# Which of the films that contain carbon has the wanted ionisation energy

Among 12 films that contain carbon, we search for an ionisation energy of 5.123 eV, with a tolerance of 0.060 eV. The ionisation energy is calculated for one candidate after another, with PBEsol in VASP 6.6.1. Earlier calculations give the mean nearest-neighbour distance for each candidate. They are listed in the table below.

```
candidate         crystal structure                     film  mean nearest-neighbour distance (Å)
Li2CN2(100)                  I4/mmm                    7.3 Å                                 1.54
ZnSiCS(11-20)                     –    8 Å, S at the surface                                 1.97
CaCd2C3N6(010)                 C2/m                   10.7 Å                                 1.50
SiC3(11-20)                     R3m                    5.6 Å                                 1.52
Si2GeSnC2(11-20)               P3m1                    5.2 Å                                 1.97
In2CS(11-20)                    R3m                    5.7 Å                                 2.24
VInC2(11-20)                    R3m                    6.8 Å                                 1.91
SiC(010)                         Cm                    5.9 Å                                 1.69
ZrHfC2(10-10)                  R-3m                    3.8 Å                                 2.16
RbKPtC2(11-20)                    –  10 Å, Rb at the surface                                 2.05
SrCO3(001)                     Pnma                    4.2 Å                                 1.53
SnGeSiC(11-20)                 P3m1                    3.7 Å                                 1.99
```

Among films that contain carbon, a larger mean nearest-neighbour distance mostly goes with a lower ionisation energy. This is known from earlier results. It guided my choice. Our first candidate is Si2GeSnC2(11-20), with a calculated ionisation energy of 4.568 eV. This is too low. So we pick a crystal with a smaller mean nearest-neighbour distance: VInC2(11-20), with 1.91 Å. It gives 4.087 eV. With VInC2(11-20), we got further from the target. This does not fit the rule of thumb. The mean nearest-neighbour distance is only part of the story. The search continues. Since the result is too low, we look for a smaller mean nearest-neighbour distance. Li2CN2(100) has 1.54 Å. Its result is 4.963 eV. The value is too low, so the next crystal needs a smaller mean nearest-neighbour distance. We try CaCd2C3N6(010) (1.50 Å) and get 5.369 eV. That value is too high. We move to a larger mean nearest-neighbour distance and take SrCO3(001), whose mean nearest-neighbour distance is 1.53 Å. The result is 5.018 eV. That value is too low. We move to a smaller mean nearest-neighbour distance and take SiC3(11-20), whose mean nearest-neighbour distance is 1.52 Å. The result is 5.124 eV. The value is close enough to 5.123 eV. This crystal is the answer.